We look for a maximum gap near the Fermi level of 0.606 eV, within 0.070 eV, among 11 point defects in crystals that contain germanium. Each candidate is calculated in turn with PBEsol in GPAW.

The distance to the site's neighbours of each candidate is known from earlier calculations:

| candidate | crystal structure | defect | mean distance to neighbours (Å) |
|---|---|---|---|
| SiGeSn2C4 | P-4m2 | Ga-doped, cell of 32 atoms | 2.0684 |
| Si2GeN4 | P2_1/m | Sb-doped, cell of 28 atoms | 2.0235 |
| SiGe | zinc blende | Sn-doped, cell of 32 atoms | 2.5836 |
| Si3Ge | Cm | P-doped, cell of 24 atoms | 2.3522 |
| GeSnO4 | Cmmm | Sb-doped, cell of 24 atoms | 2.0309 |
| Ca2Ge | Pnma | 25% As | 3.1926 |
| Si7Ge5 | R3 | Sb-doped, cell of 24 atoms | 2.5960 |
| GeC | zinc blende | 12.5% P | 2.2549 |
| ZrHfGe2O8 | I-4m2 | Al-doped, cell of 36 atoms | 1.7568 |
| GeSe | – | 5.56% Al, sheet | 2.5230 |
| SiGe3 | P-4m2 | B-doped, cell of 32 atoms | 2.1273 |

The choice is guided by a trend seen earlier for point defects in crystals that contain germanium. Those with a larger distance to the site's neighbours mostly show a smaller maximum gap near the Fermi level.

First calculated: Sb-doped Si7Ge5, giving 0.226 eV. Below the target. Next is GeSe with 5.56% Al, with a distance to the site's neighbours of 2.5230 Å, which is smaller. The calculation gives 0.638 eV. The result is within the tolerance. This is the crystal we were searching for.